Finding the pressure at which CuBiI2Br2 (P2/m) reaches the wanted mean nearest-neighbour distance

We look for the pressure at which CuBiI2Br2 (P2/m) has a mean nearest-neighbour distance of 2.8213 Å, within 0.0030 Å. All runs use PBE+D3(BJ) in GPAW. Runs are possible only at 0, 1.5, 3, 4.5 and 6 GPa.

Starting at 0 GPa gives 2.8416 Å. So far the result is too high, and pressure usually brings the atoms closer together. The search therefore moves to 3 GPa, giving 2.8029 Å. By a straight line through the last two points, the target lies near 1.6 GPa. At 1.5 GPa, the closest available, the result is 2.8210 Å. This is within tolerance of the target, so the search ends.